The aim is to determine the biaxial strain in the (110) plane at which the in-plane stress of Rb2LaAgCl6 (Fm-3m) reaches −0.211 GPa to within 0.030 GPa. The question is addressed through calculations with PBEsol in VASP 6.6.1. Runs were possible at -1.5, -0.75, +0.75 and +1.5 % only, and the discussion below is confined to these settings.

The first calculation, at −1.5 %, gives −0.469 GPa. At +0.75 %, the calculation gives 0.209 GPa. This setting was selected because the preceding value was too low and because more stretching needs more tensile stress. A linear estimate based on the last two runs places the target near −0.64 %. The closest setting that can be used is −0.75 %, and there the result is −0.205 GPa. This lies within the tolerance, and the search therefore ends after three runs.

In summary, the complete sequence of runs is set out in the following table.

| strain (%) | in-plane stress (GPa) |
|---|---|
| −1.5 | −0.469 |
| 0.75 | 0.209 |
| −0.75 | −0.205 |